The in-plane stress of Ta3NbO10 (Cm) is to be brought to 3.5 GPa, within 0.5 GPa. The required biaxial strain in the (100) plane is found by runs with PBEsol, done in VASP. Available settings: -1.5, -0.75, +0.75 and +1.5 %. No other settings can be run.

First, -1.5 % is tried. It gives -3.9 GPa.

+0.75 % is chosen next. The reason is that the current value is too low and more stretching needs more tensile stress. The run at +0.75 % gives 3.2 GPa. The tolerance is met, so no further runs are needed.